Here the task is to tune the pressure until the mean nearest-neighbour distance of SrPbBr4 (P4/nmm) is 2.990 Å, within 0.003 Å. The runs are done with rev-vdW-DF2 in CP2K. The available runs cover 0, 2, 4 and 8 GPa, and no other settings.

The first run, at 0 GPa, gives 3.042 Å.

The current value is too high. We know that pressure usually brings the atoms closer together. That points to 4 GPa as the next setting, and it gives 3.011 Å.

A linear estimate based on the last two runs points to about 6.7 GPa. We take the nearest available setting, 8 GPa, which gives 2.988 Å.

This is within the tolerance, so the search ends here.